### Selecting from crystals that contain caesium by band gap

We have 11 crystals that contain caesium and want one with a band gap of 6.12 eV, give or take 0.20 eV. The band gap is obtained from PBE0@PBE calculations in GPAW 26.7.0, for one candidate after another. The crystal structures had been relaxed beforehand with a different method, PBE. The table below gives the known mean atomic mass of each candidate.

```
candidate  structure  mean atomic mass (u)
CsNbO3          Amm2                  54.8
CsSnI3        P4/mbm                 126.5
Cs2SiF6        Fm-3m                  45.3
Cs2YAuCl6      Fm-3m                  76.4
CsI        CsCl type                 129.9
Cs2GeF6        Fm-3m                  50.3
CsBr       CsCl type                 106.4
CsAlTeSe        Fmmm                  91.6
CsKSnCl6       F-43m                  55.9
CsCl       CsCl type                  84.2
CsKGaAgF6      F-43m                  46.4
```

In earlier results for crystals that contain caesium, candidates with a higher mean atomic mass have mostly had a smaller band gap, which points the search in a useful direction.

1. We start with Cs2YAuCl6, whose band gap comes out as 4.20 eV.
2. That is too low, so next we take a crystal with a lower mean atomic mass: Cs2GeF6, whose mean atomic mass is 50.3 u. It gives 9.08 eV.
3. The value exceeds the target, so we turn to a crystal with a higher mean atomic mass. For CsKSnCl6, at 55.9 u, the result is 4.63 eV.
4. From a straight line through the last two results, the target should lie at a mean atomic mass of about 54.0 u. Among the remaining crystals, CsNbO3 is closest with 54.8 u. Its result is 6.31 eV.

That matches 6.12 eV within the tolerance, so this crystal is the one sought, found after four runs.